Selection of a crystal by mean nearest-neighbour distance from crystals of space group P-6m2

Among 11 crystals of space group P-6m2, the search looks for a mean nearest-neighbour distance of 2.57 Å, allowing 0.04 Å. Each candidate is calculated separately with SevenNet-l3i5+D3(BJ) in SevenNet 0.13.0.

The candidates and their known mean atomic masses:

```
candidate  mean atomic mass (u)
ZrSiO4                    30.55
Na3LiC2O6                 16.33
InTe                     121.21
Sc2AlGaO6                 28.26
AlBN2                     16.45
WMoSe2S2                  83.64
W2Se3S                   106.11
WTeS                     114.50
TiSiO4                    23.32
AlGaIn2O6                 42.23
HfSiO4                    45.10
```

Previous results on crystals of space group P-6m2 indicate that the mean nearest-neighbour distance is mostly larger when the mean atomic mass is higher. This trend directs the search. For Na3LiC2O6, the first candidate, the mean nearest-neighbour distance is 1.68 Å. The value is too low. The candidate WTeS has a higher mean atomic mass, 114.50 u, and its result is 2.58 Å. With this result inside the tolerance, the crystal is identified and the search is complete after two runs.